Screening of point defects in crystals that contain selenium for a target change in volume per atom

The task was to find which of 15 point defects in crystals that contain selenium has a change in volume per atom of -1.820 %, within 0.100 %. The change in volume per atom was calculated for one candidate at a time with PBE+D3(BJ) in GPAW. The distance to the site's neighbours of each candidate was already known from earlier calculations and is listed below.

| candidate | crystal structure | defect | mean distance to neighbours (Å) |
|---|---|---|---|
| Ga4In4Se7S | P3m1 | 25% Zn | 2.41 |
| Al2SeS | P-6m2 | 25% P | 2.26 |
| GeSn4Se5S5 | P3m1 | 20% Cl | 2.83 |
| WMoTe2Se2 | P3m1 | Nb-doped, cell of 24 atoms | 2.66 |
| GaInSe2 | P-3m1 | Zn-doped, −1.2% biaxial strain in the (0001) plane, cell of 32 atoms | 2.50 |
| Zr2Sn2SeS7 | P3m1 | 16.7% Sb | 2.63 |
| GaTlSeS | P3m1 | Sb-doped, cell of 32 atoms | 2.61 |
| ZrHfTeSeS2 | Pm | Sb-doped, cell of 24 atoms | 2.91 |
| GaInSeS | Cm | Sb-doped, cell of 36 atoms | 2.81 |
| GaIn3Se2S2 | P3m1 | 16.7% Ge | 2.43 |
| Ta2W2Te3Se5 | P3m1 | As-doped, cell of 36 atoms | 2.59 |
| W4Te3Se5 | P3m1 | 16.7% I | 2.85 |
| In4TeSe2S | P3m1 | Pb-doped, cell of 32 atoms | 2.88 |
| WTeSe | P6_3mc | As-doped, cell of 24 atoms | 2.56 |
| Hf3Se2S4 | Cm | Bi-doped, cell of 27 atoms | 3.03 |

For point defects in crystals that contain selenium, earlier results indicated that the change in volume per atom was mostly larger where the distance to the site's neighbours was larger. The search made use of this.

1. Run one was done for As-doped WTeSe and gave -1.669 %.
2. Since the value exceeded the target, Zn-doped GaInSe2 was chosen for its smaller distance to the site's neighbours of 2.50 Å. The result was -1.832 %.

The requirement was met, and no further crystals were examined.